Search over pressure for a target transverse speed of sound in GaN (wurtzite)

At which pressure does the transverse speed of sound of GaN (wurtzite) reach 4.14 km/s, within 0.01 km/s? Calculations with PBEsol in VASP 6.6.1 answer this. Sampling is restricted to 0, 4, 8 and 12 GPa, with nothing in between.

A first calculation at 0 GPa returns 4.20 km/s.

Too high: that was the outcome of the first run, made at the end of the available range. With the search now confined to one side, 4 GPa is tried next and gives 4.18 km/s.

Following a straight line through the last two runs leads to about 12.0 GPa. At 12 GPa, nearest to that, the result is 4.09 km/s.

A straight line through the last two runs reaches the target at about 7.6 GPa. The nearest available setting, 8 GPa, gives 4.14 km/s.

This falls within the tolerance, so the search for 4.14 km/s ends with four runs.